Which of 8 crystals that contain mercury reaches a volume per atom of 24.36 Å³, within 0.60 Å³? To answer this, I computed the volume per atom of one candidate at a time with PBE in VASP. The mean atomic mass of each candidate is already known and is listed in the table below.

| candidate | mean atomic mass (u) |
|---|---|
| YHg (rock salt) | 144.75 |
| Hg3P2 (R32) | 132.74 |
| Rb2Tl4HgSn (I-42m) | 163.47 |
| Hg2F (rutile) | 140.06 |
| HgS (rock salt) | 116.33 |
| GaHgS (P4/mmm) | 100.79 |
| HgF2 (fluorite) | 79.53 |
| Hg2S (F-43m) | 144.41 |

Among crystals that contain mercury, a higher mean atomic mass has in earlier calculations mostly gone together with a larger volume per atom, and I relied on this to choose the next candidate.

My first calculation was for Rb2Tl4HgSn, giving 37.46 Å³.

The value exceeds the target. I therefore chose a candidate with a lower mean atomic mass, namely Hg3P2 (132.74 u), and obtained 31.74 Å³.

A straight line through the last two results puts the target at a mean atomic mass of about 93.09 u. Of the remaining candidates, GaHgS comes closest, at 100.79 u, and it gave 24.19 Å³.

This agrees with 24.36 Å³ within the tolerance, so no further candidates needed to be examined.